For CsI (CsCl type), the share of Cs replaced by Rb that gives a density of 4.56 g/cm³ within 0.02 g/cm³ is determined with PBEsol, using VASP 6.6.1. Runs are restricted to 0, 33.3, 66.7 and 100 %.

The initial calculation is performed at 0 % and yields 4.69 g/cm³. 66.7 % was chosen next and gave 4.41 g/cm³. It was selected because the first run, made at an extreme setting, gave a value that was too high, which leaves only the settings on one side. From a straight line through the two most recent results, the target is expected near 31 %. At 33.3 %, the closest available setting, 4.55 g/cm³ is obtained. This lies within the tolerance of the target, and the search is stopped here.